This search looks for the pressure at which the band gap of Sc3InO6 (Pm) comes to 3.419 eV, to within 0.008 eV. r2SCAN calculations, run in GPAW. The available settings are 0, 2, 4 and 8 GPa, and no others can be run.

The starting run, at 0 GPa, yields 3.324 eV.

Starting at an end of the range gave a value that was too low. That leaves settings on one side only. The next run uses 4 GPa and gives 3.414 eV.

This is within tolerance of the target, so the search ends.